This section describes a search for the share of Si replaced by Ge at which the calculated density of TaSi2 (P6_222) equals 11.150 g/cm³ within 0.100 g/cm³. All runs used MACE-MPA-0 as implemented in MACE. Runs are available at 0, 16.7, 66.7, 83.3 and 100 % and at no other settings.

Starting at 0 %, we obtain 9.076 g/cm³. An undershoot at the very first run, which used the outermost setting, leaves a single direction open. Moving one step in that direction, to 66.7 %, gives 10.562 g/cm³. From the last two runs, a linear estimate puts the target at approximately 93 %. At 100 %, the closest available setting, the value is 11.148 g/cm³. This meets the target within the tolerance, and the search is therefore complete.